Calculations with optB88-vdW in SIESTA were used to determine the thickness of a film with (10-10) faces at which InN (wurtzite) attains a minimum direct gap of 0.28 eV, within 0.03 eV. Structural relaxation had been carried out beforehand with PBE. Only the settings 6.2, 9.3, 12.4 and 15.5 Å are accessible in the present set of runs.

A first calculation at 15.5 Å results in 0.22 eV. 12.4 Å was tried next, because the first run, made at the end of the range of settings, gave a value that was too low and left candidates on one side only. It gave 0.29 eV. Since this result is within the tolerance, no further runs were needed. In total, the search took two runs.